### Searching over the pressure for a target minimum direct gap in ZnF2 (rutile)

The task is to find the pressure at which ZnF2 (rutile) has a minimum direct gap of 3.422 eV, allowing a deviation of 0.005 eV. To do so, we perform calculations with LDA in FLEUR. The crystal structures used here had previously been relaxed with PBEsol. The calculations can be carried out only at the following settings: 0, 3, 6, 9 and 12 GPa.

At 0 GPa, the calculated value is 3.383 eV.

With the first run at an end of the range and its result too low, the remaining candidates lie on one side. 6 GPa is run next and gives 3.425 eV.

With this result the target is met within the tolerance. In total the search required two runs.